## Finding the biaxial strain in the (001) plane that sets the in-plane stress of BiVO4 (I4_1/amd)

This search determines the biaxial strain in the (001) plane that brings the in-plane stress of BiVO4 (I4_1/amd) to 2.6 GPa (tolerance 0.3 GPa). Each run is a PET-OMat-S calculation in UPET. Runs are available only at -2.4, -1.2, +1.2 and +2.4 %.

The search starts at −2.4 %, where the value is −4.9 GPa. The current value is too low, and more stretching needs more tensile stress. This points to −1.2 % as the next setting. It gives −2.3 GPa. A linear estimate from the last two runs puts the target near +1.1 %. The closest setting available is +1.2 %, and it yields 2.0 GPa. Moving on in the same direction to +2.4 % gives 3.5 GPa. The search ends without a match. Results for +1.2 % and +2.4 %, adjacent settings, lie on either side of 2.6 GPa, both outside the tolerance. The nearest is +1.2 % at 2.0 GPa. Interpolating linearly gives about +1.7 %.

The table below lists all runs described above in the order in which they were made.

<table>
<tr><th>strain (%)</th><th>in-plane stress (GPa)</th></tr>
<tr><td>−2.4</td><td>−4.9</td></tr>
<tr><td>−1.2</td><td>−2.3</td></tr>
<tr><td>1.2</td><td>2.0</td></tr>
<tr><td>2.4</td><td>3.5</td></tr>
</table>